Problem: find the strain along [100] under uniaxial stress at which the transverse strain of In6Se7 (P2_1/m) reaches 0.619 % within 0.060 %. The transverse strain is calculated with r2SCAN in the unnamed code. Calculations are available only at the following settings: -2, -1, +1 and +2 %.

Run 1: at −1 %, result 0.312 %. The setting −2 % is chosen next, since the value so far is too low and a crystal that is stretched in one direction usually shrinks across it. The calculation at −2 % gives 0.621 %. The tolerance is met, and no further runs are needed. The search took two runs. Linear interpolation between the runs places the exact value of 0.619 % at about −1.99 %.